How the volume per atom of LaScO3 (I4/mcm) responds to pressure

We seek the pressure for which the volume per atom of LaScO3 (I4/mcm) equals 12.563 Å³ within 0.040 Å³. The calculations are done with SevenNet-0+D3(BJ) using SevenNet 0.13.0. Runs were possible only at the settings 0, 2.5, 5, 7.5 and 10 GPa.

The starting point is 0 GPa. It gives 13.135 Å³.

The value obtained so far is too high. Since pressure lowers the volume per atom, the search moves to 2.5 GPa. This run gives 12.932 Å³.

By a linear estimate, the target lies at roughly 7.0 GPa. The run is made at 7.5 GPa, the nearest available setting. It returns 12.563 Å³.

The result is within the tolerance. No further runs are needed.